### Tuning the mean nearest-neighbour distance of GaN (wurtzite) by biaxial strain in the (11-20) plane

The biaxial strain in the (11-20) plane is sought at which the mean nearest-neighbour distance of GaN (wurtzite) comes to 1.969 Å, within 0.002 Å. The mean nearest-neighbour distance is calculated with PBE+D3 in SIESTA 5.4.2. Given: calculations can be carried out at -1.5, 0, +1.5 and +3 % and at no intermediate or further setting.

Starting at 0 %: 1.964 Å.

It is known that stretching a crystal usually moves its atoms apart. With the value too low, the search moves to +1.5 %, which gives 1.973 Å. The available settings do not reach 1.969 Å within the tolerance. The bracketing neighbours are 0 % and +1.5 %, and the closer of the two is +1.5 %, with 1.973 Å. Joining the two results by a straight line, the target corresponds to about +0.8 %.